Selection of a crystal with a given effective electron mass from a set of crystals that contain lead

An effective electron mass of 0.335 mₑ, within 0.010 mₑ, is sought among 10 crystals that contain lead. For this purpose, the candidates are calculated individually with GPAW 26.7.0 at the r2SCAN level. Structural relaxation was carried out with rev-vdW-DF2 before the calculations reported here. The following table lists the band gap of the candidates as determined in earlier calculations.

```
candidate   structure  band gap (eV)
PbSe             Cmcm            1.1
SnPbBr4          P2/m            2.3
Pb4Te2SeS          Pm            0.6
Sn2Pb2Se3S         Pm            0.6
SnPbSeS            Pm            1.1
Pb4TeSe3         P4mm            0.5
Pb8Te2Se5S         Pm            0.5
SnPbCl4          P2/m            2.5
GePbO2         P4/nmm            1.7
SnPbI4           P2/m            2.2
```

The choice of the next candidate was guided by earlier results for crystals that contain lead, according to which the effective electron mass mostly rises with the band gap.

A first calculation is performed for Pb4Te2SeS and yields an effective electron mass of 0.175 mₑ.

A crystal with a larger band gap is required because the result lies below the target. GePbO2, with a band gap of 1.7 eV, is calculated next and gives 0.337 mₑ.

This is within the tolerance of the target, 0.335 mₑ, and this crystal is therefore identified as the one sought. The search ended after two runs.